Search for a target degree of spin polarisation near the Fermi level among crystals that contain nickel

Among 8 crystals that contain nickel, we searched for one with a degree of spin polarisation near the Fermi level of 57.7 % to within 2.0 %. Each candidate was calculated in turn with revPBE as implemented in VASP 6.6.1. The calculations used structures that had previously been relaxed with PBE.

The following table lists the mean atomic mass, which is known for every candidate.

```
candidate    structure  mean atomic mass (u)
NiPt            P4/mmm                   127
Fe2NiRuB2         Fmm2                    49
Fe2CoNiB2         Fmm2                    42
FeNi3       Cu3Au type                    58
Al4CoNi2Pt      I4/mmm                    60
Ni2Pd            P-3m1                    75
Fe2NiPdB2         Fmm2                    50
Ba2MnNiO6       P4/mmm                    48
```

In earlier results for crystals that contain nickel, crystals whose mean atomic mass is higher mostly have a higher degree of spin polarisation near the Fermi level. We rely on this trend when selecting candidates.

Fe2CoNiB2 was calculated first and gave a degree of spin polarisation near the Fermi level of 38.4 %.

The last result fell short of the target. We therefore moved to a higher mean atomic mass and calculated Al4CoNi2Pt (60 u), obtaining 20.2 %.

Contrary to the rule of thumb, Al4CoNi2Pt moved the result away from the target. Factors other than the mean atomic mass must also play a part. To raise the result, the next candidate needed a higher mean atomic mass. NiPt, with 127 u, gave 58.8 %.

It is therefore the crystal that was looked for. The search required three runs.